The target is a formation energy of -0.4187 eV/atom, within 0.0300 eV/atom. The candidates are 10 crystals that contain niobium. They are calculated one after the other with PET-OMat-S in UPET 0.3.1.

For each candidate, the mean nearest-neighbour distance is known from earlier calculations. The table shows these values.

```
candidate   structure  mean nearest-neighbour distance (Å)
Nb3W4              Cm                                 2.76
NbMoAs2          Imm2                                 2.59
ZrNb4VN6         P3m1                                 2.19
HfNb2Si6         C222                                 2.60
Nb3P            I-42m                                 2.59
Ta3Nb3C4N2         C2                                 2.13
TaNbP2           Fmm2                                 2.54
ZrTa2Nb2N5       R-3m                                 2.21
Mg2NbAlS6          R3                                 2.39
TiNbAl2Ru        I4mm                                 2.67
```

For crystals that contain niobium, mean nearest-neighbour distance and formation energy mostly rise together in earlier results. A larger mean nearest-neighbour distance thus points to a higher formation energy. This rule is limited to crystals that contain niobium. TaNbP2 is calculated first and gives -0.9556 eV/atom. Below target. We move to a larger mean nearest-neighbour distance and calculate Nb3W4, at 2.76 Å. This gives -0.0343 eV/atom. Drawing a straight line through the last two points gives a mean nearest-neighbour distance near 2.67 Å. TiNbAl2Ru, at 2.67 Å, is the nearest remaining choice. It yields -0.4016 eV/atom. This is within the tolerance. The search is complete.